**Finding the share of N replaced by C at which Ta3NbN4O4 (Cm) reaches a target lattice parameter c**

The aim of this numerical experiment is to find the share of N replaced by C at which the lattice parameter c of Ta3NbN4O4 (Cm) reaches 6.764 Å, within 0.001 Å, using r2SCAN calculations in VASP. Only the settings 0, 8.33, 12.5 and 25 % are admissible in the runs, which means that the search proceeds over these values alone.

At 8.33 %, the starting point of the search, the result is 6.756 Å. The result lies below the target. One run alone does not reveal the direction in which to move, so we try 12.5 % next and obtain 6.764 Å. The target of 6.764 Å is thus met within the tolerance, which concludes the search.